Tuning the volume per atom of Y3Ni13B2 (P6/mmm) by pressure

For Y3Ni13B2 (P6/mmm), the pressure is sought at which the volume per atom equals 12.63 Å³ to within 0.02 Å³. The runs are done with PET-OMat-S in UPET. The available settings are limited to 0, 1.5, 3 and 4.5 GPa.

A first calculation at 3 GPa yields 12.51 Å³.

It is known that pressure lowers the volume per atom. The value so far being too low, 1.5 GPa was chosen next and gave 12.62 Å³.

This lies within the tolerance of the target, so the search ends.